At which pressure does Mg2Pb (antifluorite) have a lattice parameter a of 6.68 Å, to within 0.01 Å? Calculations with PBE+D3(BJ) in GPAW 26.7.0 are used to answer this. At present, the calculations can be carried out at 0, 2, 4 and 6 GPa only.

A first run at 0 GPa comes out at 6.78 Å. So far the result is too high. It is known that pressure usually shortens the lattice parameters. Following this, the search moves to 4 GPa and obtains 6.60 Å. A straight line through the last two runs reaches the target at about 2.2 GPa. The nearest available setting is 2 GPa, which gives 6.68 Å. Being within the tolerance, this result concludes the search.